Finding the share of Ga replaced by Ti that gives GaN (rock salt) a chosen Grüneisen parameter

Here we look for the share of Ga replaced by Ti at which the Grüneisen parameter of GaN (rock salt) equals 2.22, within 0.04, based on PBEsol calculations in VASP 6.6.1. Runs are available only at the following settings: 0, 25, 50, 75 and 100 %.

The first calculation is done at 100 % and comes out at 1.79. Since the first value, taken at one end of the available settings, was too low, the remaining candidates all lie on a single side. Next comes 50 %, and it gives 2.03.

Drawing a straight line through the last two results puts the target near 10 %. The closest setting on offer is 0 %, and it gives 2.51. From a straight line through the two latest results, the target should be reached at roughly 30 %. At 25 %, the nearest setting available, the result is 2.23. The result lies within the tolerance, and the search is finished.